The goal is a mean nearest-neighbour distance of 2.4244 Å for VSnS4 (P2/m), give or take 0.0020 Å. The question is what biaxial strain in the (100) plane gets there. We use PBE+D3(BJ) calculations in GPAW to find out. Runs were possible at a fixed set of settings only. These were -3, -1.5, 0, +1.5 and +3 %.

At 0 %, the calculation gives 2.4112 Å. The search tries +3 % next and gets 2.4303 Å. The reason for this choice is simple. The value was too low, and stretching a crystal usually moves its atoms apart. A linear estimate from the last two results points to about +2.1 %. We run the closest setting, +1.5 %, and get 2.4202 Å. So the search stops here. The results for +1.5 % and +3 %, which are neighbours, enclose 2.4244 Å. Still, neither is within the tolerance. The closer result belongs to +1.5 %: 2.4202 Å. A straight line between the two would meet the target at about +2.1 %.